Screening of silicon-doped crystals by substitution energy

One candidate at a time, MACE-MPA-0 calculations in MACE 0.3.16 are used to find which of 9 silicon-doped crystals reaches a substitution energy of 0.59 eV, to within 0.05 eV. For reference, the change in volume per atom of each candidate, known from previous calculations, is tabulated here.

| candidate | crystal structure | defect | change in volume (%) |
|---|---|---|---|
| AlIr | CsCl type | Si-doped, cell of 32 atoms | −0.340 |
| Nb2AlC | P6_3/mmc | Si-doped, −0.75% biaxial strain in the (0001) plane, cell of 32 atoms | −0.888 |
| AlAg6Bi | Pmm2 | Si-doped, cell of 32 atoms | −0.004 |
| InCuO2 | R-3m | Si-doped, cell of 28 atoms | −5.625 |
| GaMo2C | P6_3/mmc | Si-doped, cell of 32 atoms | −1.237 |
| Ti6AlInC2 | P4/mmm | Si-doped, cell of 40 atoms | −0.656 |
| TiTaAl4 | Amm2 | Si-doped, cell of 36 atoms | −0.612 |
| Ga2In6As7P | Pm | Si-doped, cell of 32 atoms | −0.488 |
| AlB2N3 | I-4m2 | Si-doped, cell of 30 atoms | −0.782 |

Previous results show that, for silicon-doped crystals, the changes in volume per atom and substitution energies mostly rise together: a larger change in volume per atom goes with a higher substitution energy. The choice was made accordingly. The first candidate is Si-doped AlIr. Its substitution energy comes out as 1.07 eV. The value exceeds the target. A smaller change in volume per atom is chosen, that of Si-doped GaMo2C (−1.237 %), giving 0.02 eV. A straight line through the last two results puts the target at a change in volume per atom of about −0.750 %. Of those left, Si-doped AlB2N3 comes nearest (−0.782 %) and gives 0.58 eV. This result meets the target of 0.59 eV, so the crystal sought has been found, after three runs.